**Selecting from crystals that contain indium by elastic constant C12**

This search goes through 10 crystals that contain indium to find an elastic constant C12 of 61 GPa, within 1 GPa. One candidate is calculated at a time, using PBEsol in the unnamed code.

Known values of the mean nearest-neighbour distance, from earlier calculations, are listed for each candidate below.

```json
[
  {"candidate": "GaInAsP (R3m)", "mean nearest-neighbour distance (Å)": 2.427},
  {"candidate": "In2Co (I4/mcm)", "mean nearest-neighbour distance (Å)": 2.649},
  {"candidate": "GaIn2Bi3 (I-4m2)", "mean nearest-neighbour distance (Å)": 2.835},
  {"candidate": "In6Sb2AsP3 (P3m1)", "mean nearest-neighbour distance (Å)": 2.607},
  {"candidate": "Al2GaIn2Sb5 (R3m)", "mean nearest-neighbour distance (Å)": 2.689},
  {"candidate": "InSn (NiAs type)", "mean nearest-neighbour distance (Å)": 3.059},
  {"candidate": "GaInAg2S4 (I-4)", "mean nearest-neighbour distance (Å)": 2.368},
  {"candidate": "MnInAsSe (R3m)", "mean nearest-neighbour distance (Å)": 2.536},
  {"candidate": "InAuTe2 (R3m)", "mean nearest-neighbour distance (Å)": 2.746},
  {"candidate": "Ti4InSnC2 (P-6m2)", "mean nearest-neighbour distance (Å)": 2.326}
]
```

Among crystals that contain indium, a larger mean nearest-neighbour distance mostly goes with a lower elastic constant C12, according to earlier results. The search uses this as a guide.

The first calculation, for Ti4InSnC2, gives 80 GPa. That is too high, so the next candidate has a larger mean nearest-neighbour distance: In6Sb2AsP3, with 2.607 Å. It gives 40 GPa. A linear estimate through the last two points gives a mean nearest-neighbour distance of about 2.459 Å. The nearest candidate still untried is GaInAsP, at 2.427 Å, and it gives 41 GPa. The value lies below the target, so the next candidate needs a smaller mean nearest-neighbour distance. GaInAg2S4, with 2.368 Å, gives 61 GPa. That settles it: this is the crystal that was looked for.